We search 12 point defects in crystals that contain phosphorus for one whose defect formation energy equals 5.78 eV within 0.20 eV. Each candidate requires a calculation with PBE, carried out in CP2K 2026.2. The table below lists the maximum shift of a host atom of every candidate, taken from earlier calculations.

| candidate | crystal structure | defect | max. shift of a host atom (Å) |
|---|---|---|---|
| AlGa2P3 | P3m1 | Al-on-Ga antisite (site 3 of 4), cell of 48 atoms | 0.0 |
| In4As3P | Amm2 | In vacancy (next to 4 As), cell of 31 atoms | 0.4 |
| In4Sb3P | Pmm2 | In-on-P antisite, cell of 32 atoms | 0.3 |
| Al3GaSb2P2 | P-4m2 | Ga vacancy, cell of 31 atoms | 0.4 |
| Al6PN5 | P3m1 | Al vacancy (site 1 of 6), cell of 35 atoms | 0.5 |
| AlInAsP | Pm | Al vacancy (site 2 of 3), cell of 23 atoms | 0.5 |
| In3AsP2 | P3m1 | P-on-As antisite, cell of 24 atoms | 0.1 |
| Cr2WP3 | P-6m2 | W-on-Cr antisite, cell of 24 atoms | 0.1 |
| RbTiPBr2 | P-6m2 | Ti-on-P antisite, cell of 35 atoms | 0.2 |
| In2AsP | P-4m2 | As vacancy, cell of 31 atoms | 0.4 |
| AlGaInP3 | P3m1 | Ga-on-Al antisite, cell of 24 atoms | 0.0 |
| YPbPSe | P4/mmm | P-on-Se antisite, cell of 32 atoms | 0.1 |

For point defects in crystals that contain phosphorus, earlier results indicate that a larger maximum shift of a host atom mostly goes with a higher defect formation energy, and the choice of candidates is guided by this. The search opens with the P-on-Se antisite in YPbPSe. Its defect formation energy is 1.10 eV. Too low. We move to a larger maximum shift of a host atom and take the Al vacancy in Al6PN5, whose maximum shift of a host atom is 0.5 Å. The result is 5.74 eV. This agrees with the target of 5.78 eV within the tolerance, which identifies the crystal sought after two runs.